# Selecting among crystals of three elements by minimum direct gap

Which of 9 crystals of three elements has a minimum direct gap of 2.13 eV, within 0.10 eV? We answer this by calculating the minimum direct gap of one candidate after another with LDA in GPAW. Prior to these calculations, the structures were relaxed with PBEsol.

For each candidate, the mean atomic mass is available in advance, as listed below.

```
candidate  structure  mean atomic mass (u)
HfSi5N8           Pm                  30.8
LiYO2       I4_1/amd                  32.0
ZnAl2Se4         I-4                  62.2
CuBiO2        P2_1/m                  76.1
MgCrO4      I4_1/amd                  23.4
InAlSb2          R3m                  96.3
V2CdO6          C2/m                  34.5
AlGa2As3          Cm                  65.2
Al2SbP           R3m                  51.7
```

The choice of candidates follows a trend from earlier results for crystals of three elements: a higher mean atomic mass mostly comes with a smaller minimum direct gap.

LiYO2 is calculated first and gives a minimum direct gap of 4.37 eV. Since the result exceeds the target, the next candidate has a higher mean atomic mass. This is AlGa2As3 (65.2 u), which gives 0.56 eV. Drawing a straight line through the last two points gives a mean atomic mass of about 51.5 u for the target. Al2SbP, with 51.7 u, is the nearest of those left and gives 0.32 eV. Contrary to the rule of thumb, Al2SbP moved the result away from the target. The mean atomic mass thus does not determine the outcome alone, and the search goes on. Being below the target, the result calls for a lower mean atomic mass. The next candidate, V2CdO6 at 34.5 u, gives 2.14 eV. This crystal is therefore the one sought, found after four runs.